I looked for the pressure at which the density of CdTe (zinc blende) comes to 5.95 g/cm³, within 0.02 g/cm³, using PBEsol in Quantum ESPRESSO. We can only run the calculations at 0, 1, 2 and 4 GPa.

The first setting is 0 GPa. The result is 5.83 g/cm³.

The value so far is too low. Since pressure raises the density, the next run was 1 GPa, which gave 5.96 g/cm³.

That is close enough to 5.95 g/cm³, so no further runs are needed.

By interpolation, the exact target of 5.95 g/cm³ lies at about 0.92 GPa.